## Tuning the formation energy of Si3Ge8Sn3 (Cm) by share of Sn replaced by Pb

Here we look for the share of Sn replaced by Pb at which the formation energy of Si3Ge8Sn3 (Cm) equals 0.18 eV/atom, within 0.01 eV/atom, based on PBE calculations in VASP. Runs are available only at the following settings: 0, 33.3, 66.7 and 100 %.

The search starts at 66.7 %, which gives 0.15 eV/atom. The value is below the target, and a single run cannot tell the direction. A second run at 33.3 % gives 0.11 eV/atom. The last two runs, joined by a straight line, give an estimate of about 92 %. The next run therefore goes to 100 %, the nearest available setting, giving 0.18 eV/atom. This result is close enough to the target of 0.18 eV/atom, and the search stops after three runs.

For reference, here are all the runs described above, in the order they were carried out.

```
share replaced (%)	formation energy (eV/atom)
66.7	0.15
33.3	0.11
100	0.18
```